**Finding the strain along [001] under uniaxial stress that gives AlAs (zinc blende) a set mean nearest-neighbour distance**

Search over strain along [001] under uniaxial stress for AlAs (zinc blende): the mean nearest-neighbour distance should come to 2.495 Å within 0.001 Å. Calculations: revPBE, ABINIT. Runs are limited to -1.6, -0.8, 0, +0.8 and +1.6 %.

First run at 0 %: 2.492 Å. Current value: too low. It is known that stretching a crystal usually moves its atoms apart. This points to +1.6 % as the next setting, and it gives 2.497 Å. Drawing a straight line through the last two results gives about +0.96 %. +0.8 % is the nearest setting and yields 2.494 Å. This meets the target within the tolerance, and no further runs are needed.